We are given 8 sheets that contain lead and need one with an ionisation energy of 7.660 eV, to within 0.100 eV. Candidates are calculated one by one using r2SCAN in VASP. All geometries come from an earlier relaxation with PBE.

For each candidate, the band gap from earlier calculations is listed here.

| candidate | band gap (eV) |
|---|---|
| PbBrCl | 3.3 |
| PbCl2 | 3.5 |
| PbBr2 | 3.2 |
| PbSe | 1.6 |
| GePbO2 | 2.7 |
| PbO | 2.9 |
| SnPbF8 | 2.9 |
| PbIF | 2.7 |

To guide the choice, we use a trend from earlier results for sheets that contain lead: those with a larger band gap mostly have a higher ionisation energy.

The first candidate is PbBr2, whose ionisation energy comes out as 7.352 eV. As the value falls short of the target, the next candidate should have a larger band gap. This is PbBrCl, at 3.3 eV, which gives 7.477 eV. Too low, then. Next is PbCl2, whose band gap of 3.5 eV is larger, and it yields 7.678 eV. Since this crystal meets the target, the search is complete after three runs.